## Search over share of Si replaced by Ge for a chosen volume per atom of Si2Sn (Cm)

This search sought the share of Si replaced by Ge giving Si2Sn (Cm) a volume per atom of 26.932 Å³, within 0.090 Å³. All runs used GFN1-xTB with tblite 0.8.0. Runs were possible only at 0, 12.5, 62.5, 75 and 100 %.

Run 1 was made at 75 % and gave 26.361 Å³. Too low, but one point did not fix the direction. A second run at 62.5 % gave 26.122 Å³. The last step went the wrong way, so the next run was at 100 %, on the other side. It gave 26.873 Å³. As this lay within the tolerance, the search stopped here, having used three runs.